### Screening of crystals of three elements by effective hole mass

Among 12 crystals of three elements, the one with an effective hole mass of 2.813 mₑ, within 0.100 mₑ, was sought. The effective hole mass was calculated for one candidate at a time with r2SCAN+rVV10 in VASP 6.6.1. The structures used had been relaxed beforehand with PBEsol.

Earlier calculations have provided the minimum direct gap for each candidate. These values are given below.

```
candidate         minimum direct gap (eV)
Ag2GeS3 (Cc)                         0.67
TiSi2N4 (R3m)                        1.99
Sc3TaO7 (C222_1)                     3.99
Ga3InP4 (R3m)                        1.45
TaNbN2 (Imm2)                        0.85
AlGa5As6 (P3m1)                      1.03
Y3TaO7 (C222_1)                      4.26
HfTi3O8 (Cm)                         3.45
SrWS4 (I4_1/a)                       1.39
AlInO3 (R3c)                         3.07
LaScO3 (P3m1)                        4.22
TiSi3O8 (Immm)                       2.23
```

Among crystals of three elements, a larger minimum direct gap has been found in earlier results to go mostly with a larger effective hole mass, and the choice of candidates was guided accordingly.

1. First, HfTi3O8 was calculated, yielding an effective hole mass of 3.175 mₑ.
2. The target having been exceeded, AlInO3 was chosen for its smaller minimum direct gap of 3.07 eV. Its calculation gave 2.780 mₑ.

With this, the sought crystal was found after two runs in total.